Which of 10 crystals that contain cadmium has a volume per atom of 25.1 Å³, within 0.7 Å³? The volume per atom is calculated for one candidate at a time with PET-MAD-S 1.6 in UPET. Each candidate's mean atomic mass, known in advance, is given below.

| candidate | structure | mean atomic mass (u) |
|---|---|---|
| Zn3Cd4Te6Se | Cm | 106.5 |
| ZnCd2Te3 | I-4m2 | 112.2 |
| CdN4 | C2/m | 33.7 |
| MgGaCd | I-4m2 | 68.8 |
| CdGeN2 | R3m | 53.3 |
| CdCu2GeS4 | I-42m | 55.0 |
| Zn2Cd3HgS6 | P3m1 | 71.7 |
| La2Mg3Cd5 | Amm2 | 91.3 |
| Cd6As3P | R-3m | 93.0 |
| La2CdSnO6 | P2_1/c | 60.5 |

Earlier results for crystals that contain cadmium show that those with a higher mean atomic mass mostly have a larger volume per atom, which guides the choice of candidates.

CdGeN2 is taken first and gives 13.6 Å³.

To raise the result, Cd6As3P, with a higher mean atomic mass of 93.0 u, is calculated next: 25.3 Å³.

The search ends here, as this crystal fulfils the requirement.